Problem: find the pressure for which the volume per atom of KAlTeS (Pmm2) equals 29.60 Å³ within a tolerance of 0.20 Å³. Calculations use r2SCAN in GPAW 26.7.0. Consider only 0, 1.5, 3 and 4.5 GPa, since runs at any other setting are not possible here.

At 0 GPa, the calculation yields 32.08 Å³. The value so far is too high. Since pressure lowers the volume per atom, the next setting is 3 GPa. It gives 29.70 Å³. Since this agrees with the target 29.60 Å³ within the tolerance, the search stops here.